### Finding the pressure that gives GeN2 (Pa-3) the wanted mean nearest-neighbour distance

For GeN2 (Pa-3), the task is to tune the pressure until the mean nearest-neighbour distance is 1.614 Å to within 0.001 Å. The calculations were done with r2SCAN in the unnamed code. Keep in mind that runs are only possible at 0, 5, 10, 15 and 20 GPa, so the answer has to be one of those settings.

I started at 0 GPa and got 1.639 Å. As the value is too high and pressure usually brings the atoms closer together, the search shifts to 5 GPa. That run gave 1.632 Å.

A straight-line fit to the last two runs points to about 17.9 GPa. The nearest setting is 20 GPa, with a result of 1.614 Å. This one is inside the tolerance, which ends the search.